**Selecting from crystals that contain cadmium for a required density**

Among 15 crystals that contain cadmium, we search for one whose density is 4.9 g/cm³ within 0.3 g/cm³. The candidates are calculated one by one with PBE, using Quantum ESPRESSO. For every candidate we already know the mean atomic mass, as listed below.

| candidate | structure | mean atomic mass (u) |
|---|---|---|
| Zn3Cd2TeS4 | R3m | 67.68 |
| CdSe | zinc blende | 95.69 |
| Cd2CuAuPb2 | F222 | 149.96 |
| Cd2BiAsS6 | P-31m | 70.11 |
| Cd6TeSe4S | P3m1 | 95.83 |
| MgCd2Co3O6 | Cm | 43.49 |
| Be2CdGe2 | P4/nmm | 55.14 |
| ZnCdTe2 | P3m1 | 108.25 |
| CaIn10Cd | P6/mmm | 108.39 |
| Mg4CdSe5 | I-4m2 | 60.45 |
| LiCd2Ge | F-43m | 76.10 |
| Zn3Cd3Se2S4 | P3m1 | 68.30 |
| Cd2SnS3 | P2_1/m | 73.28 |
| CdAu2Ru2Ge | P-6m2 | 130.19 |
| Cd8TeSe7 | P3m1 | 98.73 |

To choose among the candidates, we relied on a trend seen in earlier results for crystals that contain cadmium: a higher mean atomic mass mostly comes with a higher density. Our first candidate, Cd2CuAuPb2, gives a density of 10.8 g/cm³. Since the value is too high, the next choice is Cd2SnS3, with a lower mean atomic mass of 73.28 u. Its result is 5.5 g/cm³. A linear estimate from the last two results gives a mean atomic mass of about 64.60 u. The closest remaining candidate is Zn3Cd2TeS4, at 67.68 u. It gives 4.6 g/cm³. This is within the tolerance of the target value, so this crystal is the one we wanted and no further candidates need to be checked.